The goal is a crystal with a Fermi velocity of 3.265 ×10⁵ m/s, within 0.100 ×10⁵ m/s, from among 10 crystals that contain ruthenium. Each candidate is computed separately using PW91 in FLEUR. All structures had been relaxed with PBE before these calculations.

The mean atomic mass of each candidate is already known and is listed below.

```
candidate          mean atomic mass (u)
RhRu3 (R-3m)                     101.53
CoRu2 (CdI2 type)                 87.02
AlRu2Mo (Heusler)                 81.27
NiRu2 (CdI2 type)                 86.94
YHfRu2 (P4/mmm)                  117.38
TaRu (CsCl type)                 141.01
RuSi (NiAs type)                  64.58
IrRu2 (CdI2 type)                131.45
NiCuIrRu (Pmm2)                  103.88
RuMo (WC type)                    98.51
```

Earlier results for crystals that contain ruthenium show that those with a higher mean atomic mass mostly have a higher Fermi velocity. This guides the choice.

The calculation for AlRu2Mo, the first candidate, yields 2.401 ×10⁵ m/s. To raise the value, a candidate with a higher mean atomic mass is taken: RhRu3, at 101.53 u. The result is 5.491 ×10⁵ m/s. A straight line through the last two results puts the target at a mean atomic mass of about 86.93 u. Of the remaining candidates, NiRu2 is nearest, with 86.94 u. It gives 3.588 ×10⁵ m/s. The search ends without a match. From the results so far and the rule guiding the search, the wanted crystal should have a mean atomic mass between 81.27 u and 86.94 u. None of the untried candidates falls in that interval. The closest result was that of NiRu2, at 3.588 ×10⁵ m/s.